At what share of O replaced by S does the lattice parameter a of Li2O (antifluorite) come to 5.6285 Å, within 0.0500 Å? I answered this with PBEsol calculations in ABINIT 10.8.3. Only a fixed set of settings was available for the calculations, namely 0, 25, 75 and 100 %, so the answer has to be one of these.

A first run was made at 0 %, and the result is 4.5769 Å. The first run used the setting at one end of the available range, and the value it gave was too low. This meant that only the settings on one side of it were left to try, so the next run used 25 %, which gave 4.8844 Å. The last two runs, joined by a straight line, point to about 85 %. At 75 %, the closest setting to that, the value is 5.4071 Å. A straight line through the last two runs reaches the target at about 96 %. The nearest available setting is 100 %, which gives 5.6550 Å. As this falls within the tolerance, no further runs were needed.

A summary of each run, in the sequence in which they were made, is given in the table below.

```json
[
  {"share replaced (%)": 0, "a (Å)": 4.5769},
  {"share replaced (%)": 25, "a (Å)": 4.8844},
  {"share replaced (%)": 75, "a (Å)": 5.4071},
  {"share replaced (%)": 100, "a (Å)": 5.6550}
]
```